# Search of crystals of four elements for a set value of density

Calculations with PBEsol in SIESTA are used to find, among 14 crystals of four elements, one whose density is 7.796 g/cm³ within 0.200 g/cm³. Candidates are taken one at a time. The search is guided by the mean atomic mass, known for all candidates and given below.

| candidate | mean atomic mass (u) |
|---|---|
| HfTiNb2Ge8 (C222) | 83 |
| Hf2SiGeO8 (I-4m2) | 49 |
| MgZn6CdO8 (Imm2) | 41 |
| ZrVCN (R3m) | 42 |
| TiVSi3Ge (C2) | 43 |
| TiAl3WSn (Fdd2) | 72 |
| Ba2ScCu3O7 (Pmmm) | 48 |
| Li4Au2SiSn (R3m) | 71 |
| HfTa2VSi4 (Pmm2) | 88 |
| TaNbCN (R3m) | 75 |
| Hf4Ti2C3N3 (Pm) | 74 |
| GaInAsP (P-4m2) | 73 |
| Li16Sb2N8O (R-3) | 18 |
| GaInCdSe4 (I-4) | 88 |

Previous work on crystals of four elements shows that a higher mean atomic mass usually goes with a higher density. Within crystals of four elements, this serves as a guide when choosing which candidate to calculate. For Hf2SiGeO8, the first candidate, the density comes out at 7.249 g/cm³. The value is too low. A crystal with a higher mean atomic mass is taken next, Li4Au2SiSn (71 u), and gives 7.685 g/cm³. This is the crystal sought, as its value is close enough to 7.796 g/cm³.